Finding the strain along [0001] under uniaxial stress that gives BN (wurtzite) its wanted volume per atom

For BN (wurtzite), we search for the strain along [0001] under uniaxial stress that yields a volume per atom of 5.99 Å³ within 0.01 Å³, running PBEsol calculations in VASP 6.6.1. Runs are available at -1, 0, +1 and +2 % and at no other settings.

A first run at 0 % returns 5.89 Å³. The current result is too low, and stretching a crystal usually gives it more volume. The next run therefore uses +2 % and yields 5.99 Å³. This is within the tolerance of the target value, so the search ends.